Minimum direct gap as a selection criterion for crystals that contain gallium

The 13 crystals that contain gallium considered here are calculated one at a time with r2SCAN in GPAW 26.7.0, until one gives a minimum direct gap of 3.70 eV within 0.10 eV.

For each candidate, the mean nearest-neighbour distance has already been calculated. The values are as follows.

```
candidate             mean nearest-neighbour distance (Å)
Ga4As3P (P-4m2)                                    2.4306
Li2Ga2TeSe3 (C2)                                   2.4772
GaAgTeS (I2_12_12_1)                               2.4674
ScAlGaN3 (P3m1)                                    2.1113
GaCd2AgS4 (Pmn2_1)                                 2.3855
ZnAlGaS4 (I-4)                                     2.2801
Ga2CuAuSe4 (I-4)                                   2.4514
Ga3Os (P4_2/mnm)                                   2.4505
ScGa2InO6 (R3)                                     1.9836
ZnGaPS (R3m)                                       2.3431
Ga4TeSeS2 (Fmm2)                                   2.5286
NaGaSe2 (R-3m)                                     2.7091
Ga2HgS4 (I-4)                                      2.3364
```

The choice is guided by earlier results for crystals that contain gallium, in which a larger mean nearest-neighbour distance is mostly accompanied by a smaller minimum direct gap.

The first calculation, for Ga2HgS4, yields 2.09 eV. The result falls short of the target. The next candidate is therefore ScAlGaN3, whose mean nearest-neighbour distance is smaller at 2.1113 Å, and it yields 2.52 eV. The value lies below the target, so ScGa2InO6, whose mean nearest-neighbour distance of 1.9836 Å is smaller, is calculated next, giving 3.64 eV. This crystal meets the target within the tolerance and is the one sought, found after three runs.